Using MACE with MACE-MPA-0, we search for the strain along [110] under uniaxial stress at which the mean nearest-neighbour distance of GdB12 (Fm-3m) equals 1.816 Å to within 0.001 Å. Keep in mind that runs are possible at -1, 0, +1 and +2 % and at no other settings.

Our starting point is 0 %. There the result is 1.810 Å. The result is too low. Physics helps with the next choice here: stretching a crystal usually moves its atoms apart. Following this, we move to +1 %, which gives 1.813 Å. If we draw a straight line through the last two results, it meets the target near +2.0 %. We therefore run at +2 %, the closest available setting, and obtain 1.815 Å. With this, the target of 1.816 Å is met within the tolerance, and we stop.

Let us collect the runs from this section in one table, keeping the order in which they were done.

```
strain (%),mean nearest-neighbour distance (Å)
0,1.810
1,1.813
2,1.815
```